Setting the pressure to hit a target mean nearest-neighbour distance for Cu2PbAsP (P4mm)

The mean nearest-neighbour distance of Cu2PbAsP (P4mm) should come to 2.52 Å, within 0.01 Å. I searched for the pressure that does this, using PBE in VASP. Keep in mind that the settings are limited to 0, 2, 4, 6 and 8 GPa.

The first run, at 0 GPa, gave 2.54 Å. So far the value is too high. Since pressure usually brings the atoms closer together, the next setting should be 4 GPa. It gives 2.50 Å. A straight line through the two latest results hits the target near 2.0 GPa. The nearest setting is 2 GPa, and there the result was 2.52 Å. This lies within the tolerance of the target. The search took three runs.

Below is each run I described, in the same order.

```
pressure (GPa)  mean nearest-neighbour distance (Å)
0                                              2.54
4                                              2.50
2                                              2.52
```